Selecting, from crystals that contain lithium, a crystal of given elastic constant C44

The aim is to identify which of 10 crystals that contain lithium has an elastic constant C44 of 45.8 GPa, to within 1.0 GPa. The elastic constant C44 is calculated with vdW-DF-C09 in SIESTA, one candidate at a time.

Earlier calculations provide the volume per atom for every candidate. These values are collected below.

| candidate | volume per atom (Å³) |
|---|---|
| Li3As (Fm-3m) | 14.5 |
| LiMg2Zn (Heusler) | 17.7 |
| LiZnP (half-Heusler) | 15.6 |
| Li3Sb (Fm-3m) | 17.6 |
| Li2ZnSnS4 (I-42m) | 21.1 |
| LiLa (CsCl type) | 27.7 |
| LiMg2Ga (Heusler) | 18.4 |
| LiGaGe (half-Heusler) | 18.1 |
| Li3Bi (Fm-3m) | 18.9 |
| LiZnN (half-Heusler) | 9.7 |

The choice of candidates draws on earlier results for crystals that contain lithium, which indicate that a larger volume per atom mostly goes together with a lower elastic constant C44. Starting with Li3Sb, the calculated elastic constant C44 is 53.9 GPa. The result is above the target, which points to a crystal with a larger volume per atom. For Li3Bi, with a volume per atom of 18.9 Å³, the value obtained is 46.0 GPa. Li3Bi meets the target with 46.0 GPa, after two runs.